This memo describes a search among 8 crystals with the spinel structure that contain sulfur for one with an elastic constant C11 of 99.54 GPa, within 1.00 GPa. Candidates are calculated one by one with MACE-MPA-0 in MACE 0.3.16.

The candidates and their formation energy, as obtained in earlier calculations, are listed in the table below.

```
candidate  formation energy (eV/atom)
La2CdS4                        −1.663
Lu2ZnS4                        −1.696
V2HgS4                         −0.663
Lu2CdS4                        −1.688
Lu2HgS4                        −1.526
Fe2HgS4                        −0.263
CaLu2S4                        −2.069
FeCo2S4                        −0.430
```

Previous results for crystals with the spinel structure that contain sulfur suggest that a higher formation energy is mostly accompanied by a higher elastic constant C11. The next candidate is chosen on this basis.

For La2CdS4, the first candidate, the calculated elastic constant C11 is 68.82 GPa. The result lies below the target, so Lu2HgS4 is taken next because of its higher formation energy of −1.526 eV/atom. It gives 78.44 GPa. With the result too low, a candidate with a higher formation energy is selected, namely V2HgS4 at −0.663 eV/atom. It yields 98.97 GPa. This crystal meets the target of 99.54 GPa within the tolerance and is the one sought.